Selecting from crystals of three elements by minimum direct gap

This search covers 13 crystals of three elements. We seek a minimum direct gap of 2.182 eV within 0.100 eV. Each candidate is calculated in turn with PBE in SIESTA 5.4.2.

The table lists the volume per atom of each candidate, taken from earlier calculations.

| candidate | structure | volume per atom (Å³) |
|---|---|---|
| NaHF2 | R-3m | 12.53 |
| SrMgH4 | Cmc2_1 | 12.67 |
| ZnCd4Te5 | Imm2 | 35.14 |
| CsAgCl2 | Cmcm | 30.01 |
| MgGa2O4 | spinel | 10.97 |
| Cd3Te2Se | P6_3mc | 33.57 |
| MgZn3O4 | Amm2 | 12.92 |
| Zr2SN2 | P-3m1 | 14.75 |
| LaGaO3 | I4/mcm | 12.23 |
| ScInO3 | Cm | 13.06 |
| RbNbO3 | P4mm | 16.86 |
| Mg2SeS | P4/mmm | 19.87 |
| CaZn3O4 | Amm2 | 14.26 |

In earlier results for crystals of three elements, a smaller minimum direct gap mostly comes with a larger volume per atom. Candidates are chosen with this in mind. First, CaZn3O4: the minimum direct gap is 1.376 eV. Below the target, the search moves to a smaller volume per atom and takes MgGa2O4 (10.97 Å³). This gives 2.940 eV. Linear estimate: a volume per atom of about 12.56 Å³. Nearest remaining candidate: NaHF2, at 12.53 Å³. Result: 7.013 eV. The value for NaHF2 moved away from the target. Thus volume per atom is not the only factor. We go on. Since the value is too high, we try ScInO3. Its volume per atom of 13.06 Å³ is larger. The result is 2.203 eV. It meets the target within the tolerance. The search ends after four runs.